Search over strain along [11-20] under uniaxial stress for a chosen minimum direct gap of GaN (wurtzite)

For GaN (wurtzite), the strain along [11-20] under uniaxial stress is sought at which the minimum direct gap comes to 1.820 eV (within 0.004 eV). Calculations with PBEsol in the unnamed code were used for this. Only a fixed set of settings can be used for the runs, namely 0, +0.5, +1 and +1.5 %.

A first calculation was made at 0 %, giving 1.875 eV.

+1 % was taken next, giving 1.821 eV. This follows because the first run, made at an extreme setting, was too high, so only settings on one side were left.

This falls within the tolerance, so the search is complete after two runs.